The aim is to find the pressure that gives Co4NiSi10 (Immm) a lattice parameter a of 3.735 Å, within 0.002 Å. This is worked out with a series of calculations using PBEsol in VASP. The possible settings are 0, 2, 4 and 8 GPa. Runs at other values are not an option.

The first run, at 2 GPa, gives 3.748 Å.

The value so far is too high. Since pressure usually shortens the lattice parameters, the next setting to try is 8 GPa, which gives 3.714 Å.

A linear estimate from the last two runs points to about 4.3 GPa. The nearest setting we can use is 4 GPa, and it gives 3.736 Å.

This meets the target of 3.735 Å within the tolerance, so no further runs are needed. In all, the search took three runs.